# Screening crystals that contain nickel by volume per atom: a guide for beginners

This search asks which of 10 crystals that contain nickel reaches a volume per atom of 16.001 Å³, with a tolerance of 0.200 Å³. The calculations use SevenNet-0 in SevenNet 0.13.0 and treat the candidates one by one. We already know the mean atomic mass for all candidates, and it is listed below.

| candidate | structure | mean atomic mass (u) |
|---|---|---|
| CeZrNi4 | F-43m | 78 |
| Nb2Ni | I4/mcm | 82 |
| Ni4Pt4Si7Ge | Pm | 80 |
| CoNi2PdSi2Ge2 | Pm | 61 |
| Co3Ni3Ru2 | P4mm | 69 |
| CrNiO2 | P3m1 | 36 |
| Ti2FeNiO6 | R3 | 31 |
| CeNi2Ge2 | I4/mmm | 81 |
| Ti2NiSe2S2 | C2/m | 54 |
| Ni3RuSi2 | P-3m1 | 56 |

Earlier work on crystals that contain nickel shows a trend that helps here, since a higher mean atomic mass tends to come with a larger volume per atom. Following this trend, we can pick the next candidate more sensibly. For CoNi2PdSi2Ge2, the first candidate, the result is 13.544 Å³. Since the result is too low, the next candidate should have a higher mean atomic mass. Ni4Pt4Si7Ge, at 80 u, gives 14.036 Å³. That falls short of the target, so we move to a higher mean atomic mass and calculate Nb2Ni (82 u). The result is 15.891 Å³. With this result we have found the crystal we were after, and no further calculations are needed. In total, the search for 16.001 Å³ took three runs.